The task is to find, among 15 crystals with the rock-salt structure, a crystal whose static permittivity is 4.89 within 0.70. Each candidate is calculated in turn with r2SCAN, using the unnamed code.

The band gap of every candidate is already known from earlier calculations. The table lists these values.

```
candidate,band gap (eV)
AgBr,1.293
CsF,6.139
MgSe,2.478
NaH,4.401
BaS,2.579
LiBr,5.873
RbF,6.369
SrSe,2.671
NaI,4.447
CaS,2.801
MgTe,0.995
KCl,5.826
RbH,3.323
BaSe,2.387
GaN,1.162
```

Among crystals with the rock-salt structure, a larger band gap mostly goes with a lower static permittivity, as earlier results show. The search uses this to pick candidates.

1. The calculation for NaH, the first candidate, gives 8.61.
2. This is too high, so the next candidate has a larger band gap: NaI, at 4.447 eV. It gives 6.95.
3. Above the target: the next choice is KCl, with a larger band gap of 5.826 eV, giving 4.73.

This is the crystal sought. It was found after three runs.